Our target is a minimum direct gap of 1.65 eV for Na5LiS6 (Amm2), within 0.01 eV. We vary the biaxial strain in the (010) plane and calculate each setting with PBEsol in VASP 6.6.1. At present the workflow accepts just the settings 0, +0.8, +1.6 and +2.4 %.

The first result is 1.60 eV, at +0.8 %. Too low so far. To learn which way to go, we add a run at 0 %, which gives 1.65 eV. The result matches 1.65 eV within the tolerance, and the search stops after two runs.